# Matching a wanted density among crystals of two elements

There are 9 crystals of two elements to choose from. We want one with a density of 4.743 g/cm³, give or take 0.200 g/cm³. Each candidate is calculated in turn with revPBE+D3 in SIESTA.

We already know the mean atomic mass of all candidates. Here it is.

\begin{tabular}{lr}
\hline
candidate & mean atomic mass (u) \\
\hline
ZnS (wurtzite) & 48.72 \\
BiF3 (Fm-3m) & 66.49 \\
BN (wurtzite) & 12.41 \\
CaCl2 (fluorite) & 36.99 \\
Al2O3 (C2/m) & 20.39 \\
LiO (P6\_3/mmc) & 11.47 \\
La2O3 (P-3m1) & 65.16 \\
MgCl2 (R-3m) & 31.74 \\
GaS (P-6m2) & 50.89 \\
\hline
\end{tabular}

The choice follows a trend seen in earlier results for crystals of two elements. In these crystals, the density mostly rises with the mean atomic mass. A higher mean atomic mass usually means a higher density.

The first candidate is CaCl2. Its density comes out at 2.392 g/cm³. The result is below the target. We turn to a crystal with a higher mean atomic mass: La2O3, at 65.16 u. Its result is 6.574 g/cm³. A straight line through the last two results puts the target at a mean atomic mass of about 52.83 u. Of the crystals left, GaS comes closest, at 50.89 u. It gives 3.837 g/cm³. So the search comes up empty. The wanted mean atomic mass should sit between 50.89 u and 65.16 u. That follows from the results so far and from the rule that guided the search. But none of the remaining candidates lies in that range. The closest was GaS, with 3.837 g/cm³.